The strain normal to the plane of W3O8 (Cmmm) depends on the biaxial strain in the (001) plane, and the task is to find the setting at which it equals −0.152 % within 0.020 %. All calculations use PBE in VASP 6.6.1. The calculations are possible at the settings -1.5, -0.75, +0.75 and +1.5 % and at no others.

Starting at +0.75 %, the calculation returns −0.076 %. A crystal that is stretched in a plane usually gets thinner across it, as is known from physics. With the current value too high, this fixes the side on which the next setting lies, and +1.5 % was therefore run. Its result was −0.150 %. This is within the tolerance, and the search ends here after two runs.